The task: find the isotropic strain at which WSi2 (I4/mmm) has a shortest interatomic distance of 2.598 Å, give or take 0.003 Å. Each trial is a PBE calculation run in the unnamed code. Only the settings -5.62, -0.86, 0, +1.31, +2.03, +2.24 and +4.34 % are open to us, so we work with these.

Run one is at −0.86 % and yields 2.589 Å. The current value is too low, and stretching the lattice lengthens the bonds. Both together point to +2.03 % as the next setting. Running it gives 2.640 Å. Using a linear estimate through the last two points gives about −0.35 %. The nearest setting is 0 %, and there the value is 2.605 Å. Settings −0.86 % and 0 % sit next to each other and bracket the target of 2.598 Å, but both results fall outside the tolerance. So there is no setting to report, only the closest one, 0 %, which gives 2.605 Å. Interpolating linearly between the two gives an estimate of about −0.38 %.